Which of 9 crystals that contain lead had a minimum direct gap of 3.341 eV, within 0.070 eV? The minimum direct gap was calculated for one candidate at a time with HSE03 in VASP. Before these calculations, the crystal structures had been relaxed with PBE.

Before the search, the mean atomic mass was on hand for all candidates:

\begin{tabular}{lr}
\hline
candidate & mean atomic mass (u) \\
\hline
Pb4Te2SeS (P2/m) & 149 \\
Ti2GePbO6 (I4mm) & 47 \\
Cd4Pb2TeS5 (P3m1) & 96 \\
SrTi2PbO6 (P4mm) & 49 \\
Cs2PbO3 (Cmc2\_1) & 87 \\
HfFe2PbO6 (R3) & 59 \\
HfTi2Pb3O9 (Pmm2) & 69 \\
MoGePbO6 (P312) & 52 \\
Ti2SnPb3O9 (Pmm2) & 65 \\
\hline
\end{tabular}

For crystals that contain lead, earlier results suggested that a higher mean atomic mass usually meant a smaller minimum direct gap, so the search followed that lead.

The search began with Pb4Te2SeS, which gave 0.925 eV.

The result fell short, so a crystal with a lower mean atomic mass came next. Ti2SnPb3O9, at 65 u, gave 2.889 eV.

That was too low, so the next candidate had a lower mean atomic mass: SrTi2PbO6, with 49 u. It gave 3.301 eV.

This was the crystal in question, since its value lay within the tolerance of the target.